Here's a search for the biaxial strain in the (001) plane at which Y2ZnPt (P4/mmm) has a mean nearest-neighbour distance of 3.050 Å (tolerance 0.001 Å). All runs are PBE, done in VASP 6.6.1. Keep in mind that runs are only possible at -0.5, 0, +0.5 and +1 %, so the answer has to be one of those settings.

The first run, at 0 %, gives 3.044 Å.

The value so far is too low. Since stretching a crystal usually moves its atoms apart, the next setting to try is +1 %, which gave 3.056 Å.

A straight line through the last two runs hits the target at about +0.50 %. The nearest setting available is +0.5 %, which gives 3.050 Å.

That sits within the tolerance of the target, so no further runs are needed. Total: three runs.